Search among 9 crystals of four elements for a transverse speed of sound of 1.301 km/s, within 0.100 km/s. Each candidate is calculated separately with SevenNet-l3i5, using SevenNet.

Earlier calculations give the mean nearest-neighbour distance for each candidate, as listed below.

| candidate | structure | mean nearest-neighbour distance (Å) |
|---|---|---|
| ZnCdHg2S4 | Amm2 | 2.473 |
| Ti6TaWC8 | P2/m | 2.173 |
| Y4Zr3HfO14 | R-3m | 2.147 |
| Ba3MgP2O | P4/mmm | 2.578 |
| CsRbSnCl6 | F-43m | 2.757 |
| Mg2SiSnO6 | Cm | 1.848 |
| TaMnAlIr | F-43m | 2.658 |
| ZrHf3Zn4O12 | R3 | 2.010 |
| ScGaP2O8 | P-4 | 1.605 |

For crystals of four elements, earlier results indicate that the transverse speed of sound is mostly lower where the mean nearest-neighbour distance is larger. The choice of candidates follows this trend. Y4Zr3HfO14 is calculated first and gives 3.862 km/s. The value is above the target. The next candidate, CsRbSnCl6, has a larger mean nearest-neighbour distance of 2.757 Å and yields 1.195 km/s. Linear estimate: mean nearest-neighbour distance about 2.733 Å. Nearest remaining candidate: TaMnAlIr, 2.658 Å. Result: 1.256 km/s. The result is within the tolerance, so this is the crystal that was looked for.